At which pressure does the volume per atom of Cu2AgSb (F-43m) come to 15.925 Å³, within 0.040 Å³? Calculations with PBEsol in GPAW answer this. No values are stored for settings other than 0, 2, 4 and 6 GPa.

Starting at 6 GPa gives a value of 15.408 Å³.

So far the result is too low, and pressure lowers the volume per atom. This points to 2 GPa as the next setting. It gives 15.902 Å³.

Since this lies within the tolerance of the target, no further runs are needed.